Tuning the density of Al2Ru (I4/mmm) by pressure

At which pressure does the density of Al2Ru (I4/mmm) come to 6.73 g/cm³, within 0.03 g/cm³? Calculations with PBEsol in VASP answer this. Runs are available only at the following settings: 0, 5, 10, 15 and 20 GPa.

Starting at 0 GPa, the calculation gives 6.27 g/cm³.

Going to 10 GPa is the natural next step, because the value is too low and pressure raises the density. The run at 10 GPa gives 6.60 g/cm³.

Drawing a straight line through the last two results puts the target near 13.9 GPa. The closest setting on offer is 15 GPa, and it gives 6.74 g/cm³.

That falls within the tolerance, which completes the search in three runs.

Each run described above appears in the table below, in the order in which it was carried out.

| pressure (GPa) | density (g/cm³) |
|---|---|
| 0 | 6.27 |
| 10 | 6.60 |
| 15 | 6.74 |